# Matching the mean nearest-neighbour distance of ScGaIn2N4 (Cm) to a target through the biaxial strain in the (001) plane

Question: which biaxial strain in the (001) plane gives ScGaIn2N4 (Cm) a mean nearest-neighbour distance of 2.037 Å, to within 0.001 Å? Runs with VASP at the PBEsol level settle it. The possible settings are -1.5, -1, -0.5 and 0 %, and no others.

A first calculation at -1 % yields 2.030 Å. The current value is too low. Stretching a crystal usually moves its atoms apart, so -0.5 % is the next choice, and it gives 2.033 Å. From a straight line through the last two runs, the estimate is +0.17 %. The run at 0 %, nearest to it, gives 2.037 Å. That matches 2.037 Å within tolerance, so the search stops here, after three runs.

The full sequence of runs is given below.

| strain (%) | mean nearest-neighbour distance (Å) |
|---|---|
| -1 | 2.030 |
| -0.5 | 2.033 |
| 0 | 2.037 |